Finding the biaxial strain in the (001) plane at which ZrAl3 (I4/mmm) reaches a given density

At which biaxial strain in the (001) plane does the density of ZrAl3 (I4/mmm) come to 3.963 g/cm³, to within 0.010 g/cm³? We answer this question with PET-MAD-S 1.6 calculations in UPET. The search is restricted to the settings at which runs can be performed, namely 0, +1.5, +3 and +4.5 %.

Starting at 0 %, we obtain 4.132 g/cm³. We know from physics that stretching a crystal usually lowers its density. With the present value too high, the appropriate next setting is +3 %, and the calculation there gives 3.961 g/cm³. This value is close enough to 3.963 g/cm³, and the search is complete after two runs.